## Finding the biaxial strain in the (001) plane that gives Ba2SrPbO (P4/mmm) the wanted density

We're searching for the biaxial strain in the (001) plane that gives Ba2SrPbO (P4/mmm) a density of 5.75 g/cm³, plus or minus 0.01 g/cm³, by running PBE in CP2K at several settings. We can only run the calculation at a fixed set of settings, namely 0, +1.2, +2.4 and +3.6 %.

We start at 0 % and get 6.01 g/cm³. The value so far is too high. We know that stretching a crystal usually lowers its density, so the next setting should lie on the side that corrects this. That points to +1.2 %, which gives 5.93 g/cm³. If we draw a straight line through the last two runs, it reaches the target at about +3.9 %. The nearest setting we can use is +3.6 %, and that gives 5.76 g/cm³. That meets the target of 5.75 g/cm³ within the tolerance. The search took three runs in total.

Here are all the runs described above, in the order they were made.

| strain (%) | density (g/cm³) |
|---|---|
| 0 | 6.01 |
| 1.2 | 5.93 |
| 3.6 | 5.76 |